Which of 8 elemental crystals has a maximum zone-centre phonon frequency without LO shift of 1291.3 cm⁻¹, within 10.0 cm⁻¹? To answer this, the maximum zone-centre phonon frequency without LO shift is computed with TPSS, using VASP, for one candidate at a time.

For each candidate, the volume per atom has already been calculated. These values are given in the table that follows.

| candidate | structure | volume per atom (Å³) |
|---|---|---|
| Ge | P6_3/mmc | 23.8 |
| Se | P3_121 | 27.9 |
| Sn | diamond | 36.2 |
| C | diamond | 5.7 |
| Ge | diamond | 23.8 |
| Te | P3_121 | 34.7 |
| Ir | hcp | 14.4 |
| Si | diamond | 20.2 |

Among elemental crystals, a larger volume per atom has mostly gone with a lower maximum zone-centre phonon frequency without LO shift in earlier results, and the search makes use of this.

The search begins with Te, and the calculation gives 132.8 cm⁻¹. The result lies below the target, so the search turns to C, whose volume per atom of 5.7 Å³ is smaller. Its calculated value is 1293.2 cm⁻¹. That result is within the tolerance, so this is the crystal that was sought.